This search looks for the share of Zr replaced by Ti that brings the mean nearest-neighbour distance of ZrZnN2 (P3m1) to 2.010 Å, with a tolerance of 0.003 Å, using PET-OMat-S+D3(BJ) calculations run in UPET. The available settings for this search are 0, 33.3, 66.7 and 100 %, so the answer has to be taken from these alone.

We begin at 66.7 %, which yields 1.991 Å.

Because the value lies below the target and the direction is not yet known, we add a run at 100 %. It yields 1.980 Å.

Drawing a straight line through the two most recent points gives roughly 9 % for the target. The closest setting we can use is 0 %, and it yields 2.034 Å.

Based on a linear estimate through the last two runs, the target should lie at about 44 %. At 33.3 %, the nearest available setting, the result is 2.012 Å.

The result is close enough to the target of 2.010 Å, and the search stops after four runs.